We search for the shear strain between [100] and [010] that brings the band gap of Pb4Te2SeS (P2/m) to 0.85 eV, allowing 0.01 eV, using HSE03 in VASP 6.6.1. The crystal structures had been relaxed with PBE before these calculations. The available runs cover 0, +1.8, +3.6 and +5.4 % and no other settings.

The first run, at 0 %, gives 0.92 eV.

Run one was made at the edge of the available settings. Its value was too high, which leaves settings on one side only. Setting +3.6 % comes next and gives 0.76 eV.

A linear estimate from the last two runs puts the target near +1.6 %. We run at +1.8 %, the closest available setting, and obtain 0.85 eV.

That meets the target of 0.85 eV within the tolerance. The search ends after three runs.

All runs so far are collected below in the order they were carried out.

| strain (%) | band gap (eV) |
|---|---|
| 0 | 0.92 |
| 3.6 | 0.76 |
| 1.8 | 0.85 |